For Si3N4 (P6_3/m), a mean nearest-neighbour distance of 1.7316 Å is targeted, with a tolerance of 0.0010 Å. The biaxial strain in the (0001) plane is varied, and each setting is calculated with PBEsol in VASP 6.6.1. Only the settings -1, -0.5, 0, +0.5 and +1 % are accessible in the calculations.

A first calculation is made at 0 %. It yields 1.7365 Å. The last result was too high. The correction follows from the fact that stretching a crystal usually moves its atoms apart. The next run was made at −1 %. This gave 1.7251 Å.

Following a straight line through the two latest results, the target should lie near −0.43 %. The run is made at −0.5 % and yields 1.7309 Å. The result meets the target of 1.7316 Å within the tolerance. No further run is needed, and the search ends after three runs.

The runs described above are summarised below in chronological order.

| strain (%) | mean nearest-neighbour distance (Å) |
|---|---|
| 0 | 1.7365 |
| −1 | 1.7251 |
| −0.5 | 1.7309 |